# Tuning the volume per atom of K2TaNbO6 (Amm2) by biaxial strain in the (001) plane

This memo records a search for the biaxial strain in the (001) plane at which K2TaNbO6 (Amm2) reaches a volume per atom of 12.64 Å³, give or take 0.02 Å³. All runs use PBEsol in VASP. Runs are available only at -1.5, -0.75, 0, +0.75 and +1.5 %.

At -1.5 % the result is 12.55 Å³.

It is known that stretching a crystal usually gives it more volume. The value I have is too low, so I stepped to -0.75 % on the appropriate side and obtained 12.63 Å³. That meets the target within tolerance. I ended the search after two runs.